For AlNi2Cu (Pmm2), find the share of Ni replaced by Rh that gives a density of states near the Fermi level of 0.69 states/eV per atom, to within 0.01 states/eV per atom. You compute each setting with PBEsol in VASP 6.6.1. You can run the calculation only at 0, 25, 50, 75 and 100 %.

A first calculation at 100 % gives 0.86 states/eV per atom. The first value is too high, and the setting behind it already lies at the edge of the range. The remaining candidates all lie on one side, and 50 % comes next. It yields 0.78 states/eV per atom. Still short of the target, you push on to 25 %. The result is 0.69 states/eV per atom. That meets the target within the tolerance. The search ends here, after three runs.